For Al2Ni (Immm), we search for the thickness of a film with (001) faces that brings the mean nearest-neighbour distance to 2.5676 Å, within 0.0030 Å. Each run uses LDA in SIESTA. The available runs use 4, 8, 12 and 16 Å, and nothing lies in between.

The first run, at 12 Å, gives 2.5127 Å. The value is too low, but one run cannot tell us the direction. So we try 4 Å and obtain 2.5665 Å. This lies within the tolerance, so the search stops after two runs.